In this section, the biaxial strain in the (0001) plane was sought at which the density of ZrNbN2 (P-6m2) reached 7.83 g/cm³ to within 0.03 g/cm³. The runs were made with LDA in VASP. Calculations could be performed at -3, -1.5, 0, +1.5 and +3 %, and at these settings alone.

A first run was made at 0 %. It gave 8.09 g/cm³.

So far the result had been too high. It is known that stretching a crystal usually lowers its density. The search therefore moved to +3 %, and this gave 7.76 g/cm³.

The target lay between the results at 0 % and +3 %, so the next run was made at +1.5 %, between the two. It gave 7.92 g/cm³.

+1.5 % and +3 % were neighbouring settings, and the target of 7.83 g/cm³ lay between their results, yet neither came within the tolerance. The closer was +3 %, with 7.76 g/cm³. A straight line between the two results reached the target at about +2.3 %.